Which biaxial strain in the (001) plane gives Al2Ga3InN6 (P-4m2) a volume per atom of 12.319 Å³, within 0.020 Å³? Calculations with PBE in the unnamed code will tell us. Before guessing, remember that the setting can only be -1.5, 0, +1.5 and +3 %, because those are the runs we are able to do.

At 0 %, the first calculation comes out at 12.017 Å³. We are too low at this point. The physics helps here: stretching a crystal usually gives it more volume. So we move to +3 %, and that gives 12.307 Å³. Here the result is inside the tolerance, and the search is done after two runs.